### Locating a crystal with a chosen basal-plane lattice thermal conductivity at 300 K among crystals of space group P-3m1

We searched 12 crystals of space group P-3m1 for a basal-plane lattice thermal conductivity at 300 K of 7 W/(m K) (within 1 W/(m K)). The basal-plane lattice thermal conductivity at 300 K of each candidate was computed in turn with PBEsol in Quantum ESPRESSO. For reference, the table below lists the Debye temperature of each candidate, taken from earlier calculations.

| candidate | elastic Debye temperature (K) |
|---|---|
| Li6NCl3 | 517.07 |
| Al2InN3 | 782.32 |
| AlIn2N3 | 588.26 |
| Al2GaN3 | 966.53 |
| Sc2GaN3 | 713.96 |
| Sc2AlN3 | 925.35 |
| La2S3 | 240.00 |
| Y2O3 | 425.32 |
| Li2ZrN2 | 790.31 |
| CaCd2As2 | 268.01 |
| Zr2SN2 | 529.29 |
| Sc2InN3 | 672.06 |

For crystals of space group P-3m1, earlier results indicate that the basal-plane lattice thermal conductivity at 300 K is mostly higher where the Debye temperature is higher. We rely on this when choosing candidates.

The search starts with Li2ZrN2, which gives 16 W/(m K). To bring the result down, we pick a crystal with a lower Debye temperature, namely Li6NCl3 (517.07 K), and obtain 2 W/(m K). From a linear estimate based on the last two results, the target corresponds to a Debye temperature near 614.66 K. The closest remaining candidate is AlIn2N3 (588.26 K), which yields 7 W/(m K). This meets the target of 7 W/(m K) within the tolerance, so the search ends with this crystal.